The aim is to identify, among 11 crystals that contain arsenic, a crystal whose minimum direct gap is 0.89 eV within 0.06 eV. Calculations with LDA in SIESTA are performed on one candidate at a time. The atomic positions and cell shapes were taken from earlier relaxations carried out with PBE. The mean atomic mass of each candidate is already known and is listed in the following table.

```
candidate   structure  mean atomic mass (u)
Ca4AsPI2         C2/m                    65
Al4Ga3As7         R3m                    60
ScAsO4       I4_1/amd                    31
AlIn3As2P2       Pmm2                    73
GaCuAsCl           Cc                    61
YZnAsO         P4/nmm                    61
AlGa5As3P3         Pm                    58
GaAlAs2         P-4m2                    62
FeAs2            Pnnm                    69
MgSnAs2         I-42d                    73
Al4InAs2P3        R3m                    47
```

In crystals that contain arsenic, a higher mean atomic mass has usually been associated with a smaller minimum direct gap. This observation, limited to crystals that contain arsenic, guides the order in which candidates are examined.

1. The first candidate is Al4InAs2P3, and its minimum direct gap comes out at 1.66 eV.
2. As the result is too high, AlGa5As3P3 is chosen next, its mean atomic mass of 58 u being higher. It produces 0.90 eV.

This crystal thus satisfies the condition of the search, which ends here.